Using r2SCAN in the unnamed plane-wave code, we searched for the isotropic strain at which PbTiO3 (P4mm) has a width of the top valence band of 1.26 eV, within 0.01 eV. Only -5.06, 0, +2.31, +5.26 and +5.83 % are available as settings for the runs.

Starting at +2.31 %, we obtain 1.41 eV. Too high. The next run, at +5.83 %, shows which way to go: it gives 1.23 eV. From a straight line through the last two results, the target lies at about +5.24 %. At +5.26 %, the closest setting, the value is 1.26 eV. The target was 1.26 eV, and this result is within the tolerance. The search ended after three runs.

The table summarizes the runs described above in chronological order.

```json
[
  {"strain (%)": 2.31, "top valence band width (eV)": 1.41},
  {"strain (%)": 5.83, "top valence band width (eV)": 1.23},
  {"strain (%)": 5.26, "top valence band width (eV)": 1.26}
]
```